# Tuning the density of Hf2Ti2VN5 (I4/mmm) through the biaxial strain in the (001) plane

The aim of this part of the work was to locate the biaxial strain in the (001) plane for which the density of Hf2Ti2VN5 (I4/mmm) equals 9.58 g/cm³ within a tolerance of 0.02 g/cm³. The calculations were carried out with PBEsol in Quantum ESPRESSO. Since runs are possible only at -1, 0, +1 and +2 %, the answer is restricted to these values.

An initial calculation at 0 % yields 9.42 g/cm³.

It is known that stretching a crystal usually lowers its density. As the current result was too low, this pointed to -1 % as the next setting, and the run there gave 9.57 g/cm³.

The result is thus within the tolerance, and the search concluded after two runs in total.